I looked for the share of O replaced by S at which the Young's modulus of MgZnCd2O4 (Amm2) hits 42.0 GPa (tolerance 0.4 GPa), using PBE in the unnamed code. Runs are only available at 0, 50, 75 and 100 %.

First run at 0 %, result 68.5 GPa.

The value from the first run, at the edge of the available settings, is too high. That leaves one direction only, and 75 % gives 43.0 GPa.

Right direction, but not far enough, so next is 100 %: 42.0 GPa.

This is within the tolerance, and the search is done.